Which of 9 crystals that contain vanadium has a density of 9.61 g/cm³, within 0.20 g/cm³? To answer this, the density of one candidate after another is calculated with PBE in GPAW. The following table lists the candidates together with their known mean atomic mass.

```
candidate,structure,mean atomic mass (u)
TiNbV2O8,Cmm2,31
Ta4VWC6,P3m1,86
VBiSe4,Cm,96
HfTi2VSi8,C222,46
Ta3V2CrC6,P-6,64
HfV2SiC2,P3m1,55
ZrHfV4H8,I-4,34
VMoC2,P4/mmm,43
NbV2MoO8,Pmmm,35
```

Previous work on crystals that contain vanadium indicates that a higher mean atomic mass usually accompanies a higher density. This relation helps decide which candidate to try next. For ZrHfV4H8, the first candidate, the result is 6.87 g/cm³. Since the last result is too low, HfV2SiC2 is chosen next for its higher mean atomic mass of 55 u. The calculation gives 7.55 g/cm³. As the result falls short of the target, we turn to a crystal with a higher mean atomic mass, namely Ta3V2CrC6 (64 u), which yields 9.68 g/cm³. This is the crystal the search was looking for, so no further candidates need to be checked.